**Matching a wanted density of states near the Fermi level within crystals of space group Pnma**

This section describes a search over 9 crystals of space group Pnma. The target is a density of states near the Fermi level of 0.256 states/eV per atom, with a tolerance of 0.010 states/eV per atom, and each density of states near the Fermi level is computed with LDA in VASP, one candidate at a time. The crystal structures had been relaxed with PBEsol before these calculations.

For every candidate we already know the mean atomic mass, as listed below.

```json
[
  {"candidate": "ZrGa", "mean atomic mass (u)": 80.47},
  {"candidate": "PdGe", "mean atomic mass (u)": 89.53},
  {"candidate": "NiSn", "mean atomic mass (u)": 88.70},
  {"candidate": "TiSi", "mean atomic mass (u)": 37.98},
  {"candidate": "RhGe", "mean atomic mass (u)": 87.77},
  {"candidate": "PtSi", "mean atomic mass (u)": 111.58},
  {"candidate": "AlAu", "mean atomic mass (u)": 111.98},
  {"candidate": "NiSi", "mean atomic mass (u)": 43.39},
  {"candidate": "FeB", "mean atomic mass (u)": 33.33}
]
```

In crystals of space group Pnma, as earlier results show, the density of states near the Fermi level mostly decreases as the mean atomic mass becomes higher. This served as our guide in the search.

For RhGe, the first candidate, the calculated density of states near the Fermi level is 0.449 states/eV per atom. To bring the value down, we take AlAu, which has a higher mean atomic mass (111.98 u). This gives 0.238 states/eV per atom. A straight-line estimate through the latest two results gives a mean atomic mass of about 109.91 u. Of the candidates not yet calculated, PtSi lies nearest, at 111.58 u, and yields 0.234 states/eV per atom. Here the result for PtSi went against the trend in mean atomic mass, moving away from the target. We take this into account and continue. Since the value is too low, the next choice is PdGe, with a lower mean atomic mass of 89.53 u. Its result is 0.255 states/eV per atom. This is within the tolerance of the target value, so this crystal is the one we wanted and no further candidates need to be checked.